# Tuning the volume per atom of GeSnSb2Te5 (Cm) by strain along [100] under uniaxial stress

The question was at which strain along [100] under uniaxial stress the volume per atom of GeSnSb2Te5 (Cm) reaches 33.17 Å³, within 0.03 Å³. We answered it with r2SCAN calculations in VASP 6.6.1. Only the settings 0, +0.75, +1.5 and +2.25 % were available for the runs.

At 0 %, the first calculation gave 32.86 Å³. Because stretching a crystal usually gives it more volume and the last result was too low, the next setting followed directly: +1.5 %. Its run gave 33.19 Å³.

That result met the target of 33.17 Å³, and no further runs were made. Interpolating between the runs put the exact value of 33.17 Å³ at about +1.409 %.